Task: find which of 9 crystals that contain germanium has a formation energy of -2.6273 eV/atom within 0.0500 eV/atom, calculating the formation energy with PBEsol in CP2K for one candidate at a time.

The mean atomic mass, already known, is listed for each candidate:

```
candidate	structure	mean atomic mass (u)
IrGe	C2/m	132.43
TiVSi2Ge2	F222	50.04
CoWGe	P3_112	105.13
W2Si3Ge	Amm2	87.43
Ca4SiGe	P4/mmm	43.50
Li2Ta2SiGeO10	C2	39.78
TiNbSiGe	Pmmm	60.37
Hf2GeN4	P2_1/m	69.38
TaSi4Ge4C	R3m	59.58
```

In earlier results for crystals that contain germanium, mean atomic masses and formation energies mostly rise together, a higher mean atomic mass going with a higher formation energy. This guides the choice. The first run, for Ca4SiGe, gives -0.5257 eV/atom. To come down, the search turns to a lower mean atomic mass: Li2Ta2SiGeO10 (mean atomic mass 39.78 u) yields -2.6032 eV/atom. This matches -2.6273 eV/atom within the tolerance, so this crystal is the one looked for.